The task is to find the strain along [110] under uniaxial stress at which LiAl (Fd-3m) has a uniaxial stress of −2.292 GPa, within 0.200 GPa, using r2SCAN calculations in the unnamed plane-wave code. The search is confined to -2, -1, +1 and +2 %, as these are the only settings at which runs can be made.

At +2 %, the starting point, the result is 1.696 GPa. It is well established that more stretching needs more tensile stress. Given that the current value is too high, +1 % is the natural next choice, and it yields 0.878 GPa. Drawing a straight line through the last two results points to roughly −2.9 %. The closest setting on offer, −2 %, yields −2.192 GPa. With that, the target of −2.292 GPa is met within the tolerance after three runs.